## Tuning the in-plane stress of Cu5AgSn2 (Pmm2) by biaxial strain in the (001) plane

Problem: for Cu5AgSn2 (Pmm2), which biaxial strain in the (001) plane brings the in-plane stress to 0.94 GPa within 0.20 GPa? Each trial is a PET-OMAD-S calculation in UPET. Runs are possible only at -1.6, -0.8, +0.8 and +1.6 %.

A first run at -0.8 % yields -1.02 GPa.

So far the result is too low, and more stretching needs more tensile stress. This points to +0.8 %, which gives 0.93 GPa. This matches 0.94 GPa within the tolerance, which ends the search.